Calculations with PBE in GPAW 26.7.0 are used, one candidate at a time, to find which of 14 films with (110) faces has a work function of 4.82 eV to within 0.05 eV. Values of the mean nearest-neighbour distance, known from earlier calculations, are collected below for all candidates.

```
candidate        crystal structure                    film  mean nearest-neighbour distance (Å)
HfSi(110)                NiAs type                   9.7 Å                               2.6784
Fe3Ni5Ru2(110)                   –  9 Å, Ru at the surface                               2.4936
MnZn(110)                CsCl type                  17.0 Å                               2.5871
ScAuSn(110)           half-Heusler                  11.5 Å                               2.7796
VWSi4(110)                    C2/m                   5.9 Å                               2.5104
Ca(110)                        fcc                  11.7 Å                               3.8524
TiSi(110)                rock salt                   3.6 Å                               2.4633
In(110)                        bcc                  10.7 Å                               3.2306
NiPtSi(110)           half-Heusler                   7.8 Å                               2.3694
Li2AgSn(110)                 F-43m                   7.0 Å                               2.7338
BAs(110)               zinc blende                   5.1 Å                               2.0544
Ti2Pd(110)                  I4/mmm                   8.8 Å                               2.6919
ZnCu(110)                CsCl type                  10.5 Å                               2.5538
ZrTiSi2Ge2(110)               F222                   6.6 Å                               2.5340
```

As earlier results for films with (110) faces show, those with a larger mean nearest-neighbour distance tend to have a smaller work function, which serves as a guide in choosing candidates.

The first candidate is ZnCu(110), with a work function of 4.71 eV.

The result is too low, so the next candidate should have a smaller mean nearest-neighbour distance: Fe3Ni5Ru2(110), at 2.4936 Å, which gives 4.80 eV.

The tolerance is satisfied, which identifies this crystal as the one the search was looking for.